At which strain along [001] under uniaxial stress does the effective electron mass of YTaGe2O8 (I-4m2) come to 1.72 mₑ, within 0.01 mₑ? Calculations with LAK in VASP 6.6.1 answer this. You may choose from 0, +1.5, +3 and +4.5 %, and no other settings are possible.

The first run, at 0 %, gives 1.87 mₑ.

Since the starting setting was an extreme one and its result came out too high, the search can only move in one direction. Trying +1.5 % gives 1.81 mₑ.

That moved in the right direction, though not far enough. Going further, to +4.5 %, gives 1.72 mₑ.

This result lies within the tolerance, and the search ends here.